To identify which of 11 crystals that contain lead reaches an effective electron mass of 0.451 mₑ within 0.020 mₑ, the effective electron mass is calculated candidate by candidate with PBE as implemented in GPAW. The calculations were carried out on structures that had already been relaxed with r2SCAN. For each candidate, the minimum direct gap obtained in earlier calculations is given in the table below.

| candidate | structure | minimum direct gap (eV) |
|---|---|---|
| TaPb2BiO6 | C2/m | 2.15 |
| ZrAl2PbO6 | P4/mmm | 2.66 |
| Ba2ZrPbO6 | Fm-3m | 2.39 |
| Pb2TeS | Pmm2 | 0.54 |
| PbClF | P4/nmm | 3.41 |
| Pb6SeS5 | P-6m2 | 1.26 |
| Pb6TeSe3S2 | P2 | 0.52 |
| SnPbBr2F2 | P4mm | 2.26 |
| ZrHfTiPb3O9 | P3m1 | 2.84 |
| PbSbAsO6 | P312 | 2.55 |
| ZnPb2Te2Se | P3m1 | 0.90 |

Earlier results for crystals that contain lead show that those with a larger minimum direct gap mostly have a larger effective electron mass. This trend was used to guide the choice of candidates. The search is begun with Pb2TeS, giving 0.209 mₑ. The result lies below the target. Accordingly, Pb6SeS5, whose minimum direct gap of 1.26 eV is larger, is calculated next and gives 0.286 mₑ. The last two results, joined by a straight line, indicate a minimum direct gap of approximately 2.80 eV. The candidate closest to this, ZrHfTiPb3O9 (2.84 eV), gives 1.456 mₑ. The value is too high, and TaPb2BiO6, having a smaller minimum direct gap of 2.15 eV, is therefore examined. It gives 0.447 mₑ. This crystal is therefore the one that was sought, and the search was concluded after four runs.